The question is which biaxial strain in the (001) plane gives BeGa2O4 (P2_1/m) a volume per atom of 11.659 Å³, with a tolerance of 0.020 Å³. WC calculations in SIESTA settle it. Only the settings 0, +1.2, +2.4 and +3.6 % are available for calculation, and no values in between can be run.

The first run, at 0 %, gives 11.429 Å³.

It is known that stretching a crystal usually gives it more volume. Because the current value is too low, the next run used +2.4 % and obtained 11.671 Å³.

This is within the tolerance. The search is complete after two runs.